# A search by density of states near the Fermi level among crystals that contain titanium

Among 8 crystals that contain titanium, we look for one that reaches a density of states near the Fermi level of 1.709 states/eV per atom, within 0.050 states/eV per atom, calculating each candidate with LDA (VWN) in FLEUR MaX-R8.1. A relaxation with PBE precedes these calculations and supplies the structures.

The table below lists the mean atomic mass of each candidate, which is already known:

```
candidate          mean atomic mass (u)
TiCo4W (F-43m)                       78
Ti5Nb (Pmmm)                         55
HfTi (Cmmm)                         113
Zr2TiNbSi4 (Pmm2)                    54
HfTi2MoN4 (P3m1)                     53
ZrTiN2 (R-3m)                        42
TiAlCoMo (F-43m)                     57
KTiS2 (R-3m)                         38
```

Among crystals that contain titanium, a higher mean atomic mass mostly goes with a higher density of states near the Fermi level, as earlier results show. The search uses this to choose its candidates. Starting with HfTi, we find a density of states near the Fermi level of 1.949 states/eV per atom. The result lies above the target. We therefore turn to TiCo4W, whose mean atomic mass of 78 u is lower, and obtain 1.732 states/eV per atom. The crystal thus fulfils the condition, and the search ends after two runs.